Among 14 crystals that contain phosphorus, we looked for one with a band gap of 0.541 eV, within 0.060 eV. The band gap was calculated with PBEsol in SIESTA 5.4.2, candidate by candidate. The crystal structures had been relaxed with PBE before these calculations. For each candidate, the mean atomic mass was known in advance. The table gives it.

\begin{tabular}{lrr}
\hline
candidate & structure & mean atomic mass (u) \\
\hline
AlGa5P6 & Cm & 46.79 \\
Li4Zn4AsP3 & P-43m & 38.09 \\
Mn3Ni3SbP2 & P-6 & 58.29 \\
Nb8As5P3 & P1 & 75.67 \\
In3AsP2 & P4mm & 80.22 \\
Al2AsP & Cm & 39.96 \\
BaZrFe4P4 & C2/m & 57.58 \\
ZnSnAsP & I2\_12\_12\_1 & 72.50 \\
GaInP2 & R3m & 61.62 \\
Ga3As2P & Cm & 65.00 \\
CaMgNb2P4 & P4/mmm & 46.76 \\
Ca3Zn6BiAs3P2 & P31m & 67.21 \\
CsRbP2H4O8 & Pm & 25.77 \\
In2AsP & P3m1 & 83.88 \\
\hline
\end{tabular}

Among crystals that contain phosphorus, a higher mean atomic mass had mostly gone with a smaller band gap in earlier results. We used this to choose.

A first calculation on ZnSnAsP gave a band gap of 0.203 eV. The result was below the target. We chose Ca3Zn6BiAs3P2, whose mean atomic mass was lower at 67.21 u. It gave 0.372 eV. Fitting a straight line to the last two results gave a mean atomic mass of about 61.92 u. The next run was on GaInP2, with 61.62 u. The value was 0.555 eV. This was the crystal we were looking for. The search stopped.